# A target mean nearest-neighbour distance in crystals that contain silicon

Take 9 crystals that contain silicon. We're looking for a mean nearest-neighbour distance of 2.31 Å, to within 0.03 Å. We compute one candidate at a time, with PBE in CP2K 2026.2.

First, the mean atomic mass. We already have it for all of them:

```
candidate   structure  mean atomic mass (u)
VCo2NiSi2      P2_1/m                 47.28
Pt2Si3          P-3m1                 94.88
Ti2PtWSi4          Pm                 73.37
SiSnC3            R3m                 36.57
AlRu2Si        P4/mmm                 64.30
TaVSi2           R-3m                 72.02
ScGaSi2O7          C2                 25.71
Ni2PtIrSi4         Pm                 77.13
CoPt2Si6       I4/mmm                 68.62
```

Earlier results on crystals that contain silicon tell us something. Mean atomic masses and mean nearest-neighbour distances mostly rise together there. A higher mean atomic mass points to a larger mean nearest-neighbour distance. That guides the search.

The first run is ScGaSi2O7, and it gives 1.71 Å.

Below target. Next is CoPt2Si6, whose mean atomic mass is higher, at 68.62 u. We get 2.42 Å.

A linear estimate from the last two results says: mean atomic mass near 61.97 u. The nearest candidate left is AlRu2Si, with 64.30 u. Result: 2.55 Å.

The rule of thumb didn't hold for AlRu2Si. Its result is further from the target. The mean atomic mass alone doesn't decide it. We carry on. A lower mean atomic mass is sought next because the value is too high, and VCo2NiSi2, with a mean atomic mass of 47.28 u, gives 2.31 Å.

That is close enough to 2.31 Å. We are done after four runs.